# Searching crystals that contain aluminium for a target formation energy

Which of 12 crystals that contain aluminium has a formation energy of 0.419 eV/atom, within 0.100 eV/atom? We calculate the formation energy for one candidate at a time, using PBE in CP2K. We already know the mean atomic mass for all candidates. The table shows these values.

| candidate | mean atomic mass (u) |
|---|---|
| AlInPt5 (P4/mmm) | 160 |
| AlB6Sb7 (R3) | 67 |
| La2ScAlO6 (P-6m2) | 45 |
| SrCaHfAlO6 (F-43m) | 43 |
| Al5Ir (C2/m) | 55 |
| Al2GaAs3 (Cmcm) | 58 |
| TaNbAl2O8 (I-4) | 38 |
| ScAl3N4 (P3m1) | 23 |
| Sc3HfAl2Ga2 (C2/m) | 63 |
| NbAl3 (I4/mmm) | 43 |
| AlGa2P3 (P3m1) | 43 |
| Al4AsP3 (I2_12_12_1) | 34 |

For crystals that contain aluminium, earlier results show that the mean atomic mass and the formation energy mostly rise together. So a higher mean atomic mass points to a higher formation energy. I chose candidates with this in mind. Our first candidate is Al2GaAs3, with a calculated formation energy of -0.139 eV/atom. Since the result is too low, we look for a higher mean atomic mass. AlB6Sb7 has 67 u. Its result is 0.394 eV/atom. It meets the target within the tolerance. The search needed two runs to find this crystal.